### Finding the share of As replaced by P at which ScAs (rock salt) reaches a target density

The density of ScAs (rock salt) depends on the share of As replaced by P. Using PET-OMat-S in UPET, we search for the setting that brings it to 3.327 g/cm³, within 0.070 g/cm³. Calculations can be carried out only at the following settings: 0, 25, 50, 75 and 100 %.

Starting at 25 %, the value comes out as 4.471 g/cm³. This is too high. Since a single run does not show in which direction to proceed, a second run is made at 75 %. It gives 3.741 g/cm³. The result approached the target but did not reach it. The next run, at 100 %, gives 3.348 g/cm³. Since this is within the tolerance, the search is complete.